This section searches 14 crystals of four elements for a band gap of 1.96 eV ± 0.07 eV. Calculations use AM05 in SIESTA, one candidate at a time. The calculations use structures previously relaxed with HSE06.

Mean atomic mass is already known for each candidate:

```
candidate,structure,mean atomic mass (u)
Lu2VBiO8,I-4,61
GaCdCuS3,Cc,57
MgIn2SnAs4,I-42m,84
MgZn3Cd2S6,P31m,53
LaZnPO,P4/nmm,63
GaCd2AgSe4,I-42m,90
La2MnCdO6,R3,54
Ba2BiSbO6,R-3,70
AlGaCu2Te4,Pc,92
MgIn2SnAs4,Aem2,84
MgIn2SnAs4,P1,84
InCd2AgSe4,I-42m,95
ZnAg2SiS4,I-4,55
AlGaAg2Te4,Pc,103
```

In earlier results for crystals of four elements, mean atomic mass and band gap mostly move in opposite directions: a higher mean atomic mass means a smaller band gap. This informs which candidate is tried.

AlGaAg2Te4 is calculated first. Result: 0.68 eV.

Since the value is below the target, Ba2BiSbO6 is chosen for its lower mean atomic mass (70 u). Result: 1.86 eV.

Linear estimate from the last two results: mean atomic mass ≈ 67 u. Nearest remaining candidate: LaZnPO (63 u), result 0.71 eV.

For LaZnPO, the deviation from the target increased despite the trend in mean atomic mass. The rule of thumb does not hold in every case. Since the value is below the target, La2MnCdO6 is chosen for its lower mean atomic mass (54 u). Result: 1.67 eV.

The value is too low. MgZn3Cd2S6, whose mean atomic mass is lower at 53 u, is calculated next and gives 1.96 eV.

This crystal is the one that was looked for.